At which pressure does the lattice parameter a of K (bcc) reach 4.9122 Å, within 0.0300 Å? Calculations with PBEsol in ABINIT 10.8.3 answer this. Values are available at 0, 1, 2 and 3 GPa. Other settings have no entries.

At 0 GPa, the first run gives 5.2169 Å.
The last value was too high. It is known that pressure usually shortens the lattice parameters. The next run therefore uses 1 GPa, and the result is 4.8986 Å.
The result is within the tolerance, so no further run is needed.